### Adjusting the maximum zone-centre phonon frequency without LO shift of SiGe (P3m1) by varying the pressure

This section shows how the pressure needed for a maximum zone-centre phonon frequency without LO shift of 440 cm⁻¹ in SiGe (P3m1) can be found by calculation. We accept a deviation of 2 cm⁻¹ and use GFN1-xTB in tblite 0.8.0. Only the settings 0, 1, 2, 3 and 4 GPa are available for the calculations.

The first run, at 0 GPa, gives 429 cm⁻¹.

With the first run at an end of the range and its result too low, the remaining candidates lie on one side. 1 GPa is run next and gives 440 cm⁻¹.

Since this value is close enough to the target of 440 cm⁻¹, the search is complete. It took two runs.